## Search over biaxial strain in the (001) plane for a target density of Rh (fcc)

Calculations with PBEsol in the unnamed code are used to find the biaxial strain in the (001) plane at which the density of Rh (fcc) comes to 12.88 g/cm³, within 0.02 g/cm³. For this question, results can be obtained at -1.6, -0.8, 0, +0.8 and +1.6 % only.

A first run was made at 0 %, giving 12.66 g/cm³. The value obtained so far is too low. Since stretching a crystal usually lowers its density, the next run is made with -0.8 %, which gives 12.77 g/cm³.

According to a straight line through the last two points, the target lies at about -1.60 %. A run at the nearest setting, -1.6 %, yielded 12.89 g/cm³. The value is accepted, since it falls within the tolerance of the target. The search ends after three runs.